The task was to find which of 16 films that contain scandium had a band gap of 2.616 eV, within 0.200 eV. The band gap was calculated with r2SCAN in VASP 6.6.1 for one candidate at a time.

For each candidate, the mean nearest-neighbour distance was known from earlier calculations. The values were as follows.

```
candidate	crystal structure	film	mean nearest-neighbour distance (Å)
YScO3(010)	P2_1/m	3.7 Å	2.054
Sc5InN6(100)	C2/m	9.6 Å	2.124
Sc3AlN4(010)	C2/m	4.6 Å	2.016
ScAlN2(11-20)	P3m1	8.3 Å	1.901
Sc2AlIn2N5(100)	C2/m	9.1 Å	2.116
ScInO3(0001)	R-3	19.1 Å	2.073
ScAg(110)	CsCl type	12.0 Å	2.892
Sc2HfGeO7(010)	Cm	4.4 Å	1.872
Sc2Al(10-10)	P6_3/mmc	4.2 Å	2.849
LaScGe(100)	I4/mmm	6.5 Å	2.961
ScOF(010)	P2_1/c	5.1 Å	1.961
ScAlO3(11-20)	R3c	5.1 Å	1.883
ScAl2InN4(11-20)	P3m1	5.0 Å	1.893
ScNiSb(110)	half-Heusler	4.3 Å	2.429
MgSc2Ga2(100)	P4/mbm	3.6 Å	2.766
Sc3AlInN5(010)	Imm2	6.7 Å	2.168
```

For films that contain scandium, earlier results had shown that a larger mean nearest-neighbour distance mostly went with a smaller band gap. The next candidate was chosen with this in mind.

I started with ScNiSb(110), which gave 0.509 eV.

Since the result was below the target, I moved to a smaller mean nearest-neighbour distance and took ScAlN2(11-20) (1.901 Å). This gave 2.518 eV.

Since this was close enough to 2.616 eV, this crystal was the one looked for and the search ended after two runs.